### Finding the pressure at which AlB3PN3 (Pmm2) reaches a given lattice parameter c

Which pressure gives AlB3PN3 (Pmm2) a lattice parameter c of 5.002 Å, within 0.001 Å? Runs with PBE+D3(BJ) in VASP settle the question. Calculations are available only at the following settings: 0, 1.5, 3 and 4.5 GPa.

At 3 GPa, the first run yields 4.997 Å.

The value so far is too low. Since pressure usually shortens the lattice parameters, the next run uses 0 GPa, which gives 5.009 Å.

A linear estimate from the last two runs points to about 1.8 GPa. The closest setting available is 1.5 GPa, which gives 5.002 Å.

The result meets the target of 5.002 Å within the tolerance, so no further run is needed. The search took three runs.